Here the goal is a band gap of 0.64 eV for ScInN2 (P4/mmm), within 0.01 eV, and the setting to vary is strain along [110] under uniaxial stress. All runs use LDA in SIESTA. Keep in mind that calculations could only be done for 0, +1.2, +2.4 and +3.6 %.

At +2.4 %, the first calculation comes out at 0.52 eV. Since the value is too low and a single point gives no direction, I tried +1.2 % next, which gives 0.62 eV. That moved the right way but not far enough, so the next run is at 0 %, further on. It gives 0.65 eV. Close enough: the result is within tolerance, and three runs were needed in total. To hit 0.64 eV exactly, interpolation between runs suggests about +0.40 %.